The question here is which of 11 crystals of space group R3m has an effective electron mass of 1.33 mₑ, within 0.04 mₑ. We calculate the effective electron mass one candidate at a time, with PBE in Quantum ESPRESSO.

From earlier calculations, the band gap of every candidate is already known:

\begin{tabular}{lr}
\hline
candidate & band gap (eV) \\
\hline
PbTiO3 & 2.451 \\
Al7As5P2 & 1.415 \\
CaHfO2F2 & 4.630 \\
SrTiO3 & 2.192 \\
Al2CS & 0.905 \\
Y2Sc2GaN5 & 0.445 \\
Ga6BiPO14 & 0.896 \\
CsScPBr & 1.811 \\
Al4As3P & 1.432 \\
BaSrSO & 2.277 \\
Mg3Cd5SeS7 & 1.343 \\
\hline
\end{tabular}

Earlier results for crystals of space group R3m show that those with a larger band gap mostly have a larger effective electron mass. This guides which candidate to try next.

We start with SrTiO3, which gives 0.81 mₑ. Too low, so we pick a candidate with a larger band gap. BaSrSO has 2.277 eV and gives 0.49 mₑ. The rule of thumb did not hold for BaSrSO, whose result moved away from the target. So band gap alone does not decide it. Since we fell short, the next choice is CaHfO2F2, with a larger band gap of 4.630 eV. Its result is 1.63 mₑ. That is too high, so we move to a crystal with a smaller band gap: PbTiO3, at 2.451 eV. It gives 1.35 mₑ. This crystal meets the target within the tolerance. The search took four runs in total.